We search 13 crystals of space group P3m1 for a crystal with a density of 6.3 g/cm³, accepting deviations up to 0.3 g/cm³. Each candidate is calculated separately with MACE-MPA-0 in MACE 0.3.16.

To guide the search, we use the mean atomic mass, which is known for each candidate and is shown below.

| candidate | mean atomic mass (u) |
|---|---|
| Ba3SrTaNbO9 | 61 |
| LaScAl2O6 | 33 |
| ZrWN | 96 |
| GaIn2As3 | 87 |
| PtRhMo2 | 122 |
| TiVMoN3 | 39 |
| CoNiAg | 75 |
| W2SiGeO8 | 50 |
| Fe2Co3Ni | 58 |
| AlIn2SbAs2 | 88 |
| Co2Pt3Ru2Si2Ge2 | 101 |
| SrMgCuBi2 | 119 |
| Zr2CN | 52 |

Among crystals of space group P3m1, a higher mean atomic mass has in earlier results mostly gone together with a higher density. The search uses this to decide which candidate to try.

For ZrWN, with which the search opens, the result is 11.6 g/cm³. Because the last result is too high, we move to W2SiGeO8, whose mean atomic mass of 50 u is lower. The calculation yields 3.6 g/cm³. From the last two results on a straight line, the target lies at about 66 u in mean atomic mass. The run on Ba3SrTaNbO9 (61 u) gives 6.3 g/cm³. Since the value falls inside the tolerance, the search ends here with this crystal as the one sought.